### Finding a suitable minimum direct gap among crystals of four elements

This search looked for a crystal among 15 crystals of four elements with a minimum direct gap of 2.8 eV, within 0.2 eV. The minimum direct gap was computed one candidate at a time, with r2SCAN+rVV10 in the unnamed code. Before these calculations, all structures had been relaxed with PBEsol. The mean atomic mass of each candidate was already known and is listed in the following table.

```
candidate     structure  mean atomic mass (u)
AlGaIn2O6            R3                 42.23
AlInCu2O4         P-3m1                 41.61
CrAg6GeS8            Pm                 64.27
La2ScInO6        P2_1/c                 53.36
ZnHgSeS             R3m                 94.25
Sc2AlGaO6            R3                 28.26
HfSi4GeN8            Pm                 33.97
HfSi4PbN8            Pm                 43.58
Na2Cu2WO6          C2/m                 41.17
Ag6MoGeS8            Pm                 67.02
Zr3Ti2Pb5O15         Cm                 65.82
SrYCoO4            I4mm                 42.78
MgTiGeO5           Amm2                 28.10
BaSc2HfO6        P4/mmm                 50.17
Zr2TiGe3O9         Amm2                 39.48
```

Earlier results for crystals of four elements showed that those with a higher mean atomic mass mostly had a smaller minimum direct gap, and this was used to guide the choice of candidates.

The search began with HfSi4GeN8. Its minimum direct gap came out as 3.3 eV. To bring the value down, a candidate with a higher mean atomic mass was needed. The choice was Zr2TiGe3O9, at 39.48 u, and its result was 3.0 eV. This matched the target of 2.8 eV, and the search was stopped.